For Y2Sc2GaN5 (R3m), the biaxial strain in the (0001) plane giving a density of 5.564 g/cm³, within 0.010 g/cm³, is located through SevenNet-l3i5 calculations in SevenNet 0.13.0. Permitted settings for the runs are -3, -2, -1 and 0 %. Intermediate values are not available.

At 0 %, the result is 5.409 g/cm³. The current value is too low, and stretching a crystal usually lowers its density. The search therefore moves to −1 %. The result there is 5.485 g/cm³.

From a straight line through the last two points, the target lies near −2.0 %. At −2 %, the nearest setting, the result is 5.564 g/cm³. The result lies within the tolerance, and no further runs are needed.